Using PBE in CP2K 2026.2, we calculate the ionisation energy of 11 films that contain antimony one by one until one reaches 4.2 eV within 0.1 eV.

Known band gap of the candidates, from earlier calculations:

| candidate | crystal structure | film | band gap (eV) |
|---|---|---|---|
| Al3Sb2As(11-20) | P3m1 | 8.6 Å | 0.889 |
| NaZnSb(100) | P4/nmm | 8.9 Å | 0.180 |
| AlGa2SbP2(010) | – | 12 Å, Sb at the surface | 0.210 |
| In2SbAs(110) | – | 9 Å, As at the surface | 0.586 |
| GaInSb2(11-20) | P3m1 | 4.5 Å | 1.343 |
| InSb(110) | zinc blende | 9.3 Å | 0.711 |
| CaZrSb2(11-20) | R-3m | 4.2 Å | 0.873 |
| Al3In2Sb5(11-20) | R3m | 9.0 Å | 0.853 |
| AlInSbAs(11-20) | R3m | 4.4 Å | 1.526 |
| Sb4Te3Se3(110) | C2/m | 7.0 Å | 0.816 |
| CoSbS(100) | Pmn2_1 | 3.6 Å | 0.231 |

In earlier results for films that contain antimony, the ionisation energy is mostly higher where the band gap is larger. This is used to pick candidates.

Starting with In2SbAs(110), we obtain an ionisation energy of 4.6 eV. Above target. The next candidate, CoSbS(100), has a smaller band gap of 0.231 eV and gives 4.7 eV. The result for CoSbS(100) runs against the rule of thumb, showing that band gap is not the only factor. We continue. Since the value is too high, we pick NaZnSb(100), whose band gap is smaller at 0.180 eV. The result is 3.5 eV. Too low. We move to a larger band gap and take AlGa2SbP2(010) (0.210 eV), which gives 4.2 eV. This crystal fits the target within tolerance, so the search stops here.